We look for a crystal with a density of 8.9 g/cm³, give or take 0.3 g/cm³, among 9 crystals of space group P-3m1. Each candidate is calculated in turn with MACE-MPA-0 in MACE 0.3.16.

Each candidate's mean atomic mass is already available and is shown in the table.

| candidate | mean atomic mass (u) |
|---|---|
| CuPtSn2 | 124 |
| CoIr | 126 |
| CoNiS2 | 45 |
| Ba2TiNbS6 | 61 |
| Ir2RuSi6 | 73 |
| Nb2VCN2 | 46 |
| Li6I3N | 44 |
| Rb2KCr2AgO8 | 39 |
| CrPtSe2 | 101 |

For crystals of space group P-3m1, earlier calculations show that the density is mostly higher where the mean atomic mass is higher. We made use of this trend when choosing candidates.

We start with CuPtSn2, which gives 10.2 g/cm³. Too high, so we move to a lower mean atomic mass. The candidate CrPtSe2 has 101 u and gives 8.8 g/cm³. Since this crystal meets the target, we stop here.